# A hunt through crystals of space group P3m1 that contain oxygen for a target band gap

The search is for one of 9 crystals of space group P3m1 that contain oxygen with a band gap of 4.24 eV, give or take 0.10 eV. Each candidate is calculated in turn with G0W0@PBE in ABINIT 10.8.3. Before these calculations, the structures had been relaxed with PBE.

The table below gives the mean atomic mass, which is known for all candidates:

| candidate | mean atomic mass (u) |
|---|---|
| MgZn2O3 | 33.84 |
| ScBiO3 | 60.39 |
| ScInO3 | 41.55 |
| LiAlO2 | 16.48 |
| MgZnCdO3 | 41.68 |
| LiYSeO | 47.70 |
| LaAlO3 | 42.78 |
| LiYSO | 35.98 |
| LiYTeO | 59.86 |

Past results for crystals of space group P3m1 that contain oxygen point the way, since a higher mean atomic mass in these crystals has mostly come with a smaller band gap.

The search begins with ScInO3, giving 3.09 eV. That falls short of the target, which points to a lower mean atomic mass. The choice is MgZn2O3, with a mean atomic mass of 33.84 u, and it comes out at 2.50 eV. With MgZn2O3, the value moved away from the target rather than toward it. The mean atomic mass is a guide, not the whole answer, so we carry on. Since the value falls short, we look for a lower mean atomic mass and choose LiAlO2, with 16.48 u. Its result is 4.17 eV. This is the crystal we were looking for.